One at a time, 13 crystals that contain oxygen are examined with PBE+D3(BJ) in Quantum ESPRESSO to find a crystal whose minimum direct gap comes to 3.31 eV, within 0.20 eV. Before these calculations, the structures were relaxed with a different method, r2SCAN.

The mean atomic mass is already known for each candidate and is listed in the following table.

```
candidate	structure	mean atomic mass (u)
Ca2GeO4	Pbam	30.97
NaHSO4	P2_1/c	17.15
Na2CO3	P6_3/mmc	17.66
ZnCO3	R-3c	25.08
NaNO2	Imm2	17.25
SbO2	C2/c	51.25
BaLiLaTeO6	F-43m	50.68
NaAlSi2O6	C2/c	20.21
BaLaAgTeO6	F-43m	60.77
Mg3Zn5O8	Pm	32.99
Ag2CO3	P6_3/mmc	45.96
BaNaLaTeO6	F-43m	52.28
Zn2SnO4	Pbam	44.78
```

The choice of candidates is guided by a trend seen in earlier results for crystals that contain oxygen, in which a higher mean atomic mass is mostly accompanied by a smaller minimum direct gap.

The first candidate is BaNaLaTeO6, whose minimum direct gap comes out as 2.89 eV. The last result lies below the target, which points to a crystal with a lower mean atomic mass. BaLiLaTeO6, at 50.68 u, produces 3.21 eV. This is the crystal the search was meant to find, and it took two runs to reach it.